A screen of crystals that contain molybdenum by longitudinal speed of sound

The candidates are 13 crystals that contain molybdenum, and the target is a longitudinal speed of sound of 4.640 km/s, within 0.100 km/s. Calculations with PET-MAD-S 1.6 in UPET treat them one at a time.

Earlier calculations provide the volume per atom of all candidates, as summarized below.

| candidate | structure | volume per atom (Å³) |
|---|---|---|
| WMoS2O2 | Cmmm | 14.4 |
| NbMoC2 | P4/mmm | 10.9 |
| MoAsP | Cm | 16.0 |
| Nb2WMo | Cmmm | 16.9 |
| TiMoN2 | R3m | 11.8 |
| HfMoN2 | P-3m1 | 11.1 |
| W3MoSi7Ge | Cm | 13.5 |
| IrMoO5 | Amm2 | 12.9 |
| W2Mo3N5 | P-6m2 | 10.1 |
| NbMo3C2N2 | Pm | 10.6 |
| Re3MoTe4S4 | R3m | 21.6 |
| Nb4WMo3 | I4/mmm | 16.9 |
| MoSiC2 | P-4m2 | 11.7 |

Within crystals that contain molybdenum, those with a larger volume per atom have mostly shown a lower longitudinal speed of sound in earlier results, and the selection follows this rule.

First, NbMo3C2N2 is calculated, giving a longitudinal speed of sound of 7.944 km/s. Since the result exceeds the target, the next choice is Re3MoTe4S4, whose volume per atom of 21.6 Å³ is larger. It yields 3.700 km/s. The value is too low, which points to a smaller volume per atom. The next candidate, Nb2WMo at 16.9 Å³, gives 4.613 km/s. After three runs, Nb2WMo gives 4.613 km/s and meets the target.